### Tuning the mean nearest-neighbour distance of LaH2 (fluorite) by biaxial strain in the (001) plane

For LaH2 (fluorite), the biaxial strain in the (001) plane is sought that gives a mean nearest-neighbour distance of 2.440 Å to within 0.001 Å. Each setting is evaluated with PBE in Quantum ESPRESSO. Runs can be carried out at -1.5, -1, -0.5 and 0 %, and at no other settings.

At −0.5 %, the initial calculation yields 2.448 Å. It is known that stretching a crystal usually moves its atoms apart. With the current value too high, the search therefore continues at −1.5 %, where the result is 2.441 Å. With this value inside the tolerance, no further runs are needed.